Which of 14 crystals of space group Cm has a band gap of 0.907 eV, within 0.100 eV? We calculate the band gap with r2SCAN+rVV10 in the unnamed code, one candidate at a time. The calculations start from crystal structures that PBE has already relaxed.

The table lists the mean atomic mass of each candidate, which we already know.

| candidate | mean atomic mass (u) |
|---|---|
| TaNb3As2P2 | 84 |
| ZnSnBi2O6 | 70 |
| Zn2Al3InO8 | 32 |
| TaNb3Bi2As2 | 128 |
| NiSnBi2O6 | 69 |
| Zn2Al3GaO8 | 29 |
| MnHgSe2 | 103 |
| MnZnS2 | 46 |
| AlGa3In3BN8 | 44 |
| Al2Ga3In3N8 | 45 |
| SiGeSnN4 | 39 |
| MgSnBi2O6 | 66 |
| Ge4SeS3 | 58 |
| TaNb3Sb2As2 | 107 |

Earlier results on crystals of space group Cm point to a trend: where the mean atomic mass is higher, the band gap is mostly smaller. This trend guides the choice. We begin the search with MnHgSe2 and obtain 0.439 eV. We need a higher value, so we choose TaNb3As2P2, with a lower mean atomic mass of 84 u. Its result is 0.000 eV. Contrary to the rule of thumb, TaNb3As2P2 takes us further from the target. Clearly, the mean atomic mass is not all that counts. Since the value lies below the target, we move to a lower mean atomic mass and take Ge4SeS3, at 58 u. It yields 0.396 eV. That is too low, so we turn to a crystal with a lower mean atomic mass: AlGa3In3BN8, with 44 u. It gives 0.944 eV. So this is the crystal we want. The search takes four runs in total.